### Reaching a wanted band gap in GaB2AsN2 (Cm): a scan of the biaxial strain in the (001) plane

For GaB2AsN2 (Cm), the biaxial strain in the (001) plane is varied until the band gap reaches 0.4 eV within 0.1 eV, with each run calculated by LDA in VASP 6.6.1. At settings other than -1.2, 0, +1.2 and +2.4 %, no runs could be done.

At 0 %, the first calculation gives 0.1 eV. Because the value is too low and one run gives no direction, a second calculation is done at +2.4 %. The result is 0.7 eV. From a straight line through the last two runs, the target should be reached near +1.2 %. The run at +1.2 %, the nearest available setting, gives 0.4 eV. The difference from the target is within the tolerance, and the search was complete after three runs.